# A crystal with the wanted band gap among crystals that contain nitrogen

Question: which of 17 crystals that contain nitrogen has a band gap of 5.04 eV, within 0.20 eV? The band gap is calculated for one candidate at a time, with SCAN in GPAW 26.7.0. Relaxation of the structures was done separately, with PBE, before the runs listed here.

Candidates with their known mean atomic mass:

```
candidate          mean atomic mass (u)
AlIn3N4 (C2/m)                    53.43
Na2LiC3N3O3 (Cm)                  14.91
Ni4N (Pm-3m)                      49.76
Al2GaN3 (P3m1)                    27.62
TiMoCN (P3m1)                     42.46
AlGaInN3 (P3m1)                   42.26
ScAlN2 (I4_1/amd)                 24.99
Sc3AlGa2N6 (C2/m)                 32.11
YAlInN3 (Cm)                      45.45
GaN (wurtzite)                    41.87
ScAlN2 (P4/mmm)                   24.99
ZnSiN2 (R-3m)                     30.37
InBiN2 (R-3m)                     87.95
GaInAsN (P3m1)                    68.37
AlN (zinc blende)                 20.49
ScGaN2 (C2/m)                     35.67
HfTa2N3 (P-3m1)                   97.07
```

Choice of candidate uses a trend from earlier results: among crystals that contain nitrogen, those with a higher mean atomic mass mostly have a smaller band gap.

The first calculation, for AlGaInN3, gives 1.10 eV. The result is below target. Next comes Na2LiC3N3O3, whose mean atomic mass is lower at 14.91 u, and it gives 4.92 eV. It meets the target of 5.04 eV. This is the crystal sought.